The question here is at which thickness of a film with (10-10) faces the electron affinity of AlN (wurtzite) reaches 3.11 eV, within 0.01 eV. We answer it with PBE calculations in Quantum ESPRESSO. The available settings are limited to 8.1, 10.8, 13.5 and 16.3 Å.

At 13.5 Å, the first calculation yields 2.96 eV.

The result falls short of the target, but one point alone gives no direction. A second run at 8.1 Å yields 3.11 eV.

The result falls within the tolerance, so the search is finished after two runs.